A value of the biaxial strain in the (100) plane is sought for which In12CuAg2Au (Pmm2) has a volume per atom of 23.969 Å³, within 0.040 Å³. The volume per atom is calculated with PBEsol using VASP 6.6.1. No settings other than -1.6, -0.8, 0, +0.8 and +1.6 % are available for runs.

Starting at 0 %, the calculation yields 23.816 Å³.

The current value being too low, the next setting is taken on the side indicated by the fact that stretching a crystal usually gives it more volume. At +1.6 %, 24.183 Å³ is found.

A straight line through the last two runs reaches the target at about +0.67 %. The nearest available setting, +0.8 %, gives 23.984 Å³.

The result agrees with the target, 23.969 Å³, to within the tolerance. The search is therefore stopped.